### Biaxial strain in the (0001) plane needed to reach a target volume per atom for Al4InN5 (R-3m)

Sought here is the biaxial strain in the (0001) plane that gives Al4InN5 (R-3m) a volume per atom of 9.112 Å³ within 0.020 Å³. The values come from AM05 in SIESTA. At settings other than -2.25, -1.5, -0.75 and 0 %, no runs can be done.

The search begins at 0 %, with a result of 9.218 Å³. So far the result is too high. Because stretching a crystal usually gives it more volume, the search turns to -0.75 %. The run there gives 9.100 Å³. The target of 9.112 Å³ is met within the tolerance, and the search is complete after two runs.